## Finding the crystal among crystals that contain scandium with the wanted formation energy

This search goes through 12 crystals that contain scandium looking for a formation energy of -2.0150 eV/atom, within 0.1000 eV/atom. We run MACE-MPA-0 in MACE on one candidate at a time. Earlier calculations already give the mean nearest-neighbour distance of each candidate, listed below.

```
candidate,structure,mean nearest-neighbour distance (Å)
RbScTa2O6,I-42m,2.135
ScZnAu6,C2/m,2.881
ScInO3,cubic perovskite,2.216
Sc4AlIn2N7,Imm2,2.200
ScAlAu,half-Heusler,2.745
ScInN2,P-4m2,2.134
ScCuTe2,P3m1,2.666
Ca2ScTaO6,Fm-3m,2.164
LuSc2TaO7,C222_1,2.036
ScAlGaInN4,P2/m,2.147
CaMg4Sc,F-43m,3.182
Sc2AgSn,F-43m,3.058
```

Among crystals that contain scandium, a larger mean nearest-neighbour distance has mostly gone with a higher formation energy in earlier results, so that is our guide here. The first candidate is ScCuTe2, and it gives -0.7867 eV/atom. To bring the value down to the target, we chose a crystal with a smaller mean nearest-neighbour distance, namely ScInO3 at 2.216 Å. The result is -2.0021 eV/atom. That matches the target of -2.0150 eV/atom, so this crystal is our answer and the search is done.